To identify which of 10 crystals of space group P3m1 has an elastic constant C44 of 23.4 GPa within 1.0 GPa, we calculate the candidates one at a time with PET-OMAD-S+D3(BJ) in UPET. For each candidate, the volume per atom is known from earlier calculations and appears in the table below.

```
candidate	volume per atom (Å³)
Ga2InSb3	29.43
AlIn2As3	25.59
Al2AsP	21.06
GaInAsN	18.41
ZnHgS2	21.41
Cd3Te2S	29.77
ScGa5N6	11.62
AlIn2Sb3	31.54
AlIn2P3	23.03
Mg4Si3SnN8	11.33
```

We rely on earlier results for crystals of space group P3m1, in which a larger volume per atom mostly accompanies a lower elastic constant C44, to select among the candidates. We start with AlIn2P3, whose elastic constant C44 comes out at 28.5 GPa. The value exceeds the target, and we choose AlIn2As3, whose volume per atom is larger at 25.59 Å³. It gives 23.9 GPa. This crystal therefore matches the target of 23.4 GPa, and the search stops after two runs.